We want the biaxial strain in the (0001) plane at which WN (WC type) has a mean nearest-neighbour distance of 2.178 Å. A tolerance of 0.001 Å is allowed. The runs use PBEsol in VASP 6.6.1. The available settings are -2.25, -1.5, -0.75 and 0 %. No other values can be run.

First run: 0 %. Result: 2.185 Å.

So far the value is too high. Physics helps here: stretching a crystal usually moves its atoms apart. The next run therefore uses -0.75 % and gives 2.181 Å.

Draw a straight line through the last two points. It hits the target near -1.31 %. The next run is at -1.5 % and gives 2.178 Å.

That is close enough to 2.178 Å. We stop here.

Table of runs, in the order made:

```json
[
  {"strain (%)": 0, "mean nearest-neighbour distance (Å)": 2.185},
  {"strain (%)": -0.75, "mean nearest-neighbour distance (Å)": 2.181},
  {"strain (%)": -1.5, "mean nearest-neighbour distance (Å)": 2.178}
]
```